Target: a pressure of -6.4 GPa for AlN (wurtzite), within 0.3 GPa. To get there, the biaxial strain in the plane normal to [001] is changed and each run is calculated in the unnamed code with PBEsol. We can set up runs at +0.6, +1.2, +1.8, +2.4 and +3 % and at no other setting.

The first setting tried is +1.2 %, which gives -3.4 GPa. Stretching a crystal lowers the pressure in it. With the value too high, that points to +2.4 % as the next setting. Result: -6.5 GPa. This meets the target of -6.4 GPa. Search ends.